At what share of Ge replaced by Si does the band gap of GeSnO4 (Immm) come to 3.149 eV, within 0.060 eV? Calculations with r2SCAN+rVV10 in the unnamed plane-wave code will settle this. It is worth stating the constraint explicitly: the only settings available for runs are 0, 25, 50, 75 and 100 %.

The first calculation is done at 75 %. It gives 2.706 eV. The result lies below the target, and one run alone does not tell us the direction. At 25 % we get 2.169 eV. The step led away from the target, so we switch to 100 % on the other side, which gives 3.127 eV. That meets the tolerance, and we can stop after three runs.